This page records a search for the biaxial strain in the (001) plane at which the density of W2MoSi6 (C222) comes to 8.47 g/cm³, with a tolerance of 0.02 g/cm³. All runs use PBE in VASP. Only the settings 0, +1, +2 and +3 % are available for runs.

A first calculation at 0 % yields 8.58 g/cm³. The current value is too high. It is known that stretching a crystal usually lowers its density, so +2 % is the sensible next step. The run at +2 % gives 8.35 g/cm³. The linear estimate based on the last two results is about +1.0 %, so the next run is at +1 %, the nearest available setting. It gives 8.47 g/cm³. This meets the target of 8.47 g/cm³ within the tolerance, so no further runs are needed.